### The Debye temperature of crystals that contain arsenic and the search for a target value

The task is to find, among 13 crystals that contain arsenic, a crystal with a Debye temperature of 127.49 K within 10.00 K. We calculate one candidate after another with MACE-MPA-0, using MACE.

The following table gives the mean atomic mass for each candidate, which is known before the search.

| candidate | mean atomic mass (u) |
|---|---|
| Al3Ga2As4P (Imm2) | 55.11 |
| Ga4SbAs3 (P-43m) | 78.18 |
| AlInBiAs (P3m1) | 106.43 |
| Ga3BAs4 (P-43m) | 64.96 |
| MgHgPb2As4 (I-4) | 117.37 |
| Al2GaSb2As (Imm2) | 73.69 |
| Nb2BAs (P6_3/mmc) | 67.89 |
| Al5SbAs2P2 (I-4m2) | 46.85 |
| ZrHfNi8As4 (Cmmm) | 74.21 |
| MnAsPO6 (P312) | 28.54 |
| AlGaSbAs (R3m) | 73.35 |
| Ba2TaAsO6 (P4/mmm) | 62.65 |
| GaIn5AsN5 (Cm) | 65.73 |

For crystals that contain arsenic, earlier results link a higher mean atomic mass to a lower Debye temperature in most cases, and this guides the choice.

1. Our first calculation treats Al5SbAs2P2 and gives a Debye temperature of 385.19 K.
2. Because the result is too high, we move to a higher mean atomic mass and choose Ga4SbAs3 (78.18 u). Its result is 262.13 K.
3. From a linear estimate based on the last two results, we expect the target near a mean atomic mass of 112.46 u. The nearest remaining candidate is MgHgPb2As4, at 117.37 u, which yields 129.27 K.

This matches 127.49 K within the tolerance, so the search ends here after three runs.